## Finding the biaxial strain in its plane that gives Sn3Se5S (single layer) a wanted band gap

For Sn3Se5S (single layer), we look for the biaxial strain in its plane that brings the band gap to 0.993 eV, within 0.006 eV. Each setting is calculated with PBE, using FLEUR MaX-R8.1. All structures used here come from an earlier relaxation with PBEsol. Only the following settings can be run: 0, +1, +2 and +3 %.

At +3 % the result is 1.006 eV.

Next run: +2 %, which gives 0.975 eV. It was chosen because the first run used a setting at one end of the range and gave too high a value, so all remaining candidates lie on one side.

Result: no setting found. Between +2 % and +3 % there is no further setting to try, and the target 0.993 eV lies between their results without either being within the tolerance. Closest: +3 %, 1.006 eV. Estimated crossing by a straight line: about +2.6 %.